# The pressure needed for a target density in Al2In2Sb3As (Imm2)

The question for this entry: at which pressure does the density of Al2In2Sb3As (Imm2) reach 5.981 g/cm³, within 0.010 g/cm³? We answer it with PBE calculations in the unnamed code. Runs are possible only at 0, 0.5, 1 and 2 GPa.

We start at 0 GPa and get 5.859 g/cm³.

Our last value was too low, and since pressure raises the density, we know where to look next. The run at 1 GPa gives 5.987 g/cm³. That meets the target of 5.981 g/cm³ within the tolerance, so no further runs are needed.